Calculations with PBE in CP2K are made one candidate at a time to find which of 9 crystals of space group C2/m has a formation energy of -1.717 eV/atom, within 0.070 eV/atom. The table below gives the known mean atomic mass of each candidate.

| candidate | mean atomic mass (u) |
|---|---|
| SiGeSn | 73.14 |
| Ni3Cu5Pt2 | 88.40 |
| TiTa3C4 | 79.85 |
| Ti4AlN5 | 28.85 |
| TaNb3C4 | 63.46 |
| Ti3V3C2N4 | 31.37 |
| Sr4ScNbS8 | 53.20 |
| VW2Ge6 | 94.93 |
| Lu2Pb2O7 | 79.67 |

The choice of candidates follows a trend seen in earlier results for crystals of space group C2/m, where a higher mean atomic mass mostly goes with a higher formation energy. First, TiTa3C4 is calculated. Its formation energy is -0.801 eV/atom. Since the value exceeds the target, a crystal with a lower mean atomic mass is chosen next. This is TaNb3C4, at 63.46 u, which gives -0.640 eV/atom. The result of TaNb3C4 did not follow the working rule and moved away from the target. Other factors besides the mean atomic mass are involved, and further candidates are calculated. With the result too high, the search turns to a lower mean atomic mass. Ti3V3C2N4, with 31.37 u, gives -1.218 eV/atom. The value lies above the target, so Ti4AlN5, whose mean atomic mass is lower at 28.85 u, is calculated next. It gives -1.654 eV/atom. The search ends here, since this crystal meets the target within the tolerance.